### Determination of the pressure at which AlGa2B3N6 (Amm2) attains a target mean nearest-neighbour distance

The aim was to find the pressure for which the mean nearest-neighbour distance of AlGa2B3N6 (Amm2) equals 1.5512 Å to within 0.0005 Å. To this end, PET-MAD-S 1.6+D3(BJ) calculations were run with UPET 0.3.1. No runs can be carried out except at 0, 1.5, 3 and 6 GPa.

The search was started at 0 GPa. The result was 1.5613 Å. A value that is too high has been obtained up to this point. Since pressure usually brings the atoms closer together, the setting 3 GPa is selected next, and the result is 1.5561 Å. The last two results, joined by a straight line, place the target at about 5.8 GPa. At 6 GPa, the nearest setting available, 1.5513 Å was obtained. The tolerance is met, and the search is concluded with three runs in total.